Which of 12 crystals that contain niobium has a Debye temperature of 654.90 K, within 10.00 K? The Debye temperature is calculated for one candidate at a time with PET-OMAD-S in UPET 0.3.1. For each candidate, the table gives the known mean atomic mass.

\begin{tabular}{lr}
\hline
candidate & mean atomic mass (u) \\
\hline
NbVFe2Sb2 (P-4m2) & 83 \\
Rb2NbVO6 (Fm-3m) & 41 \\
Rb2NbSbO6 (Fm-3m) & 48 \\
Ta2NbRu3 (P4/mmm) & 126 \\
TaNb3N4 (P3m1) & 64 \\
TaNbWMoAs8 (Cm) & 96 \\
TaNbC2 (P4/nmm) & 74 \\
TaNb2C3 (P-3m1) & 67 \\
TaNbBiAs (Imm2) & 139 \\
TaNb4CN4 (Amm2) & 62 \\
TaNbSiGe (Pmm2) & 94 \\
Ta2Nb3WC6 (C2/m) & 75 \\
\hline
\end{tabular}

Since earlier results for crystals that contain niobium show a lower Debye temperature mostly where the mean atomic mass is higher, the candidates are chosen with this in mind.

First comes TaNb3N4, whose Debye temperature comes out as 533.24 K.

Since the result is too low, the next candidate has a lower mean atomic mass. Rb2NbVO6, with 41 u, gives 652.89 K.

This is the crystal that was looked for, and the search ends here.